A search through crystals of space group P-3m1 for a given band gap

We search 12 crystals of space group P-3m1 for a band gap of 0.94 eV, within 0.10 eV. Each candidate needs its own calculation. These use HSE06 in VASP. The atomic positions and cells had already been relaxed with PBE+D3(BJ). Each candidate comes with a known mean atomic mass. Here are the values.

```
candidate   mean atomic mass (u)
HfTiS4                     59.10
TiSn2Te6                  116.77
Li2MgO2                    14.04
SiSn3Se6S2                 76.85
ZnAl2SnO6                  33.40
GaTlTeSe                  120.17
TiSn3Se6S2                 78.50
TiAl2PbO6                  40.50
HfZnAl2O6                  39.38
WTeS                      114.50
ZrPt2Se6                  106.13
Sc2SeS2                    46.60
```

We know something about crystals of space group P-3m1 from earlier results. When their mean atomic mass rises, their band gap mostly falls. So a candidate with a higher mean atomic mass likely has a smaller band gap.

We start with TiSn2Te6. The result is 0.00 eV.

The last result is too low. We therefore try ZrPt2Se6, whose mean atomic mass of 106.13 u is lower. This gives 0.00 eV.

We are below the target. Next is TiSn3Se6S2, with a lower mean atomic mass of 78.50 u. Its result is 0.69 eV.

By a straight line through the last two results, we need a mean atomic mass of about 68.49 u. SiSn3Se6S2 has 76.85 u, the nearest value left. Its result is 0.99 eV.

The tolerance is met. We have found the crystal we were looking for.